The task is to find the strain along [001] under uniaxial stress at which NaSi (C2/c) has a mean nearest-neighbour distance of 2.6973 Å, within 0.0010 Å. The runs use PET-OMat-S in UPET 0.3.1. Runs can be made only at -2, -1, 0, +1 and +2 %. Settings in between cannot be run.

Start at 0 %. Result: 2.6892 Å. Because stretching a crystal usually moves its atoms apart and the current value is too low, the next setting to try is +1 %. This yields 2.6924 Å. The last two runs define a straight line. It hits the target near +2.5 %. The run at +2 %, the nearest setting, gives 2.6973 Å. This lies within the tolerance. The search ends.